At which share of Nb replaced by Zr does the lattice parameter c of Ta3Nb3Sn2 (Pmm2) reach 5.3702 Å, within 0.0080 Å? Calculations with PBEsol in Quantum ESPRESSO 7.5 are used to answer this. Calculations are available at 0, 33.3, 66.7 and 100 % and at no other settings.

The search opens with a run at 0 %, which gives 5.2544 Å. The first run was placed at one end of the range of settings, and its result came out too low. Only settings on one side are left to try, so the search moves to 33.3 %, which gives 5.2776 Å. That step was in the right direction, though too short. Going on to 100 % gives 5.4206 Å. Fitting a straight line to the last two runs gives an estimate of about 76 % for the target. With 66.7 % as the nearest available setting, the result is 5.3721 Å. Here the result agrees with the target of 5.3702 Å to within the tolerance, and the search closes after four runs.